One of 12 crystals of space group I-42m with a mean nearest-neighbour distance of 2.048 Å, within a tolerance of 0.030 Å, is sought. The candidates are calculated in turn with BEEF-vdW, using VASP 6.6.1. The candidates are listed below together with their mean atomic mass, which is already known.

| candidate | mean atomic mass (u) |
|---|---|
| MgCu2SiSe4 | 61.9 |
| TiCu2HgTe4 | 110.7 |
| Ga4CN2O | 41.9 |
| HfSn3O8 | 55.2 |
| AlGaIn2Te4 | 104.6 |
| CdCu2SnTe4 | 108.6 |
| CdCu2SnSe4 | 84.3 |
| In4CN2O | 64.4 |
| AlGaIn2S4 | 56.8 |
| Mg2AlAgSe4 | 62.4 |
| AlGaIn2Se4 | 80.3 |
| Hf3SnO8 | 65.2 |

Among crystals of space group I-42m, earlier results indicate that the mean nearest-neighbour distance is mostly larger where the mean atomic mass is higher. The candidates are selected with this in mind.

As the first candidate, CdCu2SnSe4 is taken. Its mean nearest-neighbour distance comes out as 2.525 Å. The value is too high. The next candidate is therefore Ga4CN2O, whose mean atomic mass is lower, at 41.9 u, and for which 1.979 Å is obtained. If the last two results are joined by a straight line, the target corresponds to a mean atomic mass of about 47.3 u. Among the remaining crystals, HfSn3O8, at 55.2 u, lies nearest. It yields 2.040 Å. This crystal is therefore the one that was sought, and the search ends.